### Tuning the transverse strain of BaSrAu10 (P6/mmm) by strain along [0001] under uniaxial stress

For BaSrAu10 (P6/mmm), the question is which strain along [0001] under uniaxial stress gives a transverse strain of -0.61 % within 0.06 %. Each run is a PBEsol calculation in Quantum ESPRESSO. The entries for this crystal cover -1.6, -0.8, +0.8 and +1.6 % and no other settings.

Starting at -0.8 %, the run gives 0.32 %. The current result is too high, and a crystal that is stretched in one direction usually shrinks across it. The search therefore moves to +0.8 %. This gives -0.30 %. A linear estimate through the last two points gives about +1.60 %, so the next run is at +1.6 %. It yields -0.57 %. This satisfies the tolerance. No more settings are tried.